Among 9 crystals that contain lead, a crystal with a maximum zone-centre phonon frequency without LO shift within 10 cm⁻¹ of 409 cm⁻¹ is sought. Each candidate is calculated in turn with SevenNet-0, using SevenNet. The following table gives each candidate with its mean nearest-neighbour distance, taken from earlier calculations.

| candidate | mean nearest-neighbour distance (Å) |
|---|---|
| MgPbSeS (R3m) | 2.78 |
| TaPb2BiO6 (Fm-3m) | 2.23 |
| CoRePb2O6 (I4/m) | 2.09 |
| Ba2Nb3PbO9 (P4/mmm) | 2.23 |
| SrDyPbSbO6 (F-43m) | 2.21 |
| HfTi2PbO6 (P4/mmm) | 2.09 |
| SnPbSeO2 (I4mm) | 2.42 |
| Sr2HfPbO6 (I4/m) | 2.20 |
| HfNb2Pb3O9 (Cmmm) | 2.23 |

Among crystals that contain lead, a larger mean nearest-neighbour distance has mostly gone with a lower maximum zone-centre phonon frequency without LO shift in earlier results, and the search uses this as a guide. The first candidate is Ba2Nb3PbO9, with a maximum zone-centre phonon frequency without LO shift of 500 cm⁻¹. The value is too high, so we turn to SnPbSeO2, whose mean nearest-neighbour distance is larger at 2.42 Å. Its result is 481 cm⁻¹. Being above the target, this calls for a larger mean nearest-neighbour distance. MgPbSeS, at 2.78 Å, gives 215 cm⁻¹. The search produced no match. Its rule and the results obtained narrow the required mean nearest-neighbour distance to between 2.42 Å and 2.78 Å, and no candidate still untested lies in that range. Of the crystals computed, SnPbSeO2 gave the closest value, 481 cm⁻¹.